For PtAs2 (C2/m), I look for the thickness of a film with (001) faces at which the work function comes to 4.609 eV, within 0.006 eV, using PBEsol in VASP. I can run the calculations at 5.5, 11, 16.6 and 22.1 Å and at no other settings.

I start at 22.1 Å and get 4.725 eV.

The first run was made at an extreme of the available settings, and the value obtained was too high. Only the settings on one side therefore remain, and 16.6 Å is taken next. It gives 4.695 eV.

That is the right direction, but not yet far enough. At 11 Å, further on, I get 4.672 eV.

The last step goes the right way but not far enough, so I move on to 5.5 Å. It gives 4.613 eV.

That result is close enough to 4.609 eV, and the search ends after four runs.